This section looks for the biaxial strain in the (110) plane that brings the volume per atom of YRh3B (Pm-3m) to 15.452 Å³ within 0.040 Å³. Each run is an r2SCAN calculation in GPAW. You can pick from 0, +1.5, +3 and +4.5 %, and no other settings are possible for the runs.

At +3 %, our first calculation gives 15.186 Å³. It helps to remember that stretching a crystal usually gives it more volume. Our value is too low, so +4.5 % is the next setting on the right side, and it gives 15.473 Å³.

That is close enough to 15.452 Å³, and the search ends after two runs. For the record, interpolation between runs gives about +4.39 % for exactly 15.452 Å³.